## Biaxial strain in the (001) plane as a control on the mean nearest-neighbour distance of Zn2GaPN4 (I-4)

At which biaxial strain in the (001) plane would the mean nearest-neighbour distance of Zn2GaPN4 (I-4) come to 1.790 Å, within 0.001 Å? We answered this with r2SCAN runs in the unnamed code. Only the settings 0, +1, +2 and +3 % were accessible to the calculations.

The search began at 0 %, with a result of 1.786 Å. So far the value had been too low. As stretching a crystal usually moves its atoms apart, the search continued at +1 %, where the result was 1.791 Å. The value was within the tolerance, which ended the search. By interpolation, the setting for exactly 1.790 Å was about +0.80 %.